## Search among crystals of space group R-3m for a target density

Sought: a crystal among 8 crystals of space group R-3m whose density is 6.2 g/cm³, within 0.1 g/cm³. The density is obtained with MACE-MPA-0+D3(BJ) in MACE, for one candidate at a time.

The following table gives the known mean atomic mass of each candidate.

```
candidate,mean atomic mass (u)
Na3AgO2,34.81
ScGaN2,35.67
Bi3SbS6,94.11
SrCaO2,39.92
Zn2AlGa3O8,35.35
Bi3SbTe6,151.43
Bi3SbSe6,122.25
YSc4N5,33.88
```

A trend known from earlier results for crystals of space group R-3m was used: a higher mean atomic mass mostly goes with a higher density. For the first candidate, Na3AgO2, a value of 2.9 g/cm³ is found. A crystal with a higher mean atomic mass is required, as the last value is too low. Bi3SbSe6, whose mean atomic mass is 122.25 u, yields 7.3 g/cm³. The straight line through the two latest results indicates a mean atomic mass of about 100.39 u. Among those left, Bi3SbS6, at 94.11 u, is nearest. It yields 6.2 g/cm³. The target of 6.2 g/cm³ is matched within the tolerance by this crystal, and the search was closed after three runs.